The task in this entry is to find, among 13 crystals of four elements, one whose band gap is 0.9 eV within 0.1 eV. Each candidate is calculated separately with PBE in the unnamed code. For each candidate, the table gives its formation energy from earlier calculations.

| candidate | formation energy (eV/atom) |
|---|---|
| ScInCdO4 (R3m) | -2.048 |
| Mg2ZrSnS6 (R3) | -1.097 |
| TaVSiC (R3m) | -0.414 |
| ZrHf2GeO8 (R3m) | -2.733 |
| Zr2Ti2Al3Ga (P2/m) | -0.410 |
| SrZr2PbO6 (P4/mmm) | -2.834 |
| LaYNb2O8 (C2) | -3.151 |
| RbHg2AsSe (I-4m2) | -0.336 |
| Cd6TeSe2S3 (Cm) | -0.598 |
| Al6Sb3As2P (P31m) | -0.297 |
| Al2Ga2As3P (Fmm2) | -0.443 |
| Zr3V2Ru3Si (P-6) | -0.400 |
| Zr4Ni3PdSn4 (P-43m) | -0.711 |

The choice is guided by a trend seen earlier for crystals of four elements. Where the formation energy is higher, the band gap is mostly smaller.

A first calculation, for Al6Sb3As2P, gives a band gap of 0.3 eV. To bring the value up I take Zr4Ni3PdSn4, whose formation energy of -0.711 eV/atom is lower. It yields 0.3 eV. Since the result lies below the target, I choose a candidate with a lower formation energy. It is Mg2ZrSnS6 (-1.097 eV/atom), and the result is 0.9 eV. So this is the crystal the search was meant to find.